Among 12 crystals that contain sodium, the aim is a band gap of 1.828 eV (tolerance 0.300 eV). Candidates are calculated one by one using r2SCAN in VASP. Below, each candidate is given with its mean nearest-neighbour distance from prior calculations.

| candidate | structure | mean nearest-neighbour distance (Å) |
|---|---|---|
| NaScO2 | R-3m | 2.207 |
| NaP3H2O9 | P-1 | 1.455 |
| NaN3 | C2/m | 1.493 |
| Na2Sn5Bi | I4/mmm | 3.344 |
| NaBeAgSnSe4 | I-4 | 2.420 |
| BaNaHfBiO6 | P4/nmm | 2.222 |
| Na2TeBr6 | Fm-3m | 2.933 |
| Rb2NaSbCl6 | Fm-3m | 2.866 |
| NaHF2 | R-3m | 1.422 |
| Na2InSn | F-43m | 3.236 |
| Na4SnO3 | Cc | 2.166 |
| NaHgCl3 | cubic perovskite | 2.845 |

Guided by earlier results for crystals that contain sodium, in which the band gap is mostly smaller where the mean nearest-neighbour distance is larger, the search proceeds accordingly. For Rb2NaSbCl6, the first candidate, the band gap comes out as 3.402 eV. The result exceeds the target. We turn to Na2InSn, whose mean nearest-neighbour distance is larger at 3.236 Å, and obtain 0.000 eV. A straight line through the last two results puts the target at a mean nearest-neighbour distance of about 3.037 Å. Of the remaining candidates, Na2TeBr6 comes nearest (2.933 Å) and gives 2.011 eV. This is the crystal sought, and the search ends after three runs.